This search covers 11 films with (11-20) faces. The goal is an electron affinity of 3.84 eV within 0.03 eV, and we calculate candidates one at a time using r2SCAN+rVV10 in VASP 6.6.1. The geometries come from an earlier relaxation with r2SCAN. From earlier calculations, the band gap is already known for every candidate:

| candidate | crystal structure | film | band gap (eV) |
|---|---|---|---|
| ZnSiN2(11-20) | P3m1 | 9.1 Å | 1.4 |
| CaZrNi2Sb2(11-20) | R3m | 8.7 Å | 0.2 |
| Ga2AsN(11-20) | R3m | 5.4 Å | 0.6 |
| GaBN2(11-20) | P3m1 | 4.3 Å | 1.9 |
| Al3SbAs2(11-20) | P3m1 | 4.1 Å | 2.1 |
| CsLuS2(11-20) | R-3m | 7.9 Å | 2.8 |
| AlInAs2(11-20) | R3m | 8.4 Å | 1.5 |
| InBP2(11-20) | R3m | 3.6 Å | 1.4 |
| InAlSb2(11-20) | R3m | 11.2 Å | 0.8 |
| SiGe2C(11-20) | P3m1 | 3.5 Å | 0.2 |
| PdTeSe(11-20) | P3m1 | 3.9 Å | 0.7 |

In earlier results for films with (11-20) faces, the ones whose band gap is larger mostly have an electron affinity that is smaller, so the band gap is a useful guide here.

First up is PdTeSe(11-20), with an electron affinity of 4.12 eV. Being too high, this points towards a larger band gap. The candidate InAlSb2(11-20), with a band gap of 0.8 eV, gives 4.12 eV. The value lies above the target, and ZnSiN2(11-20), whose band gap of 1.4 eV is larger, is tried next. The result is 3.85 eV. This is the crystal we were looking for, so the search stops here.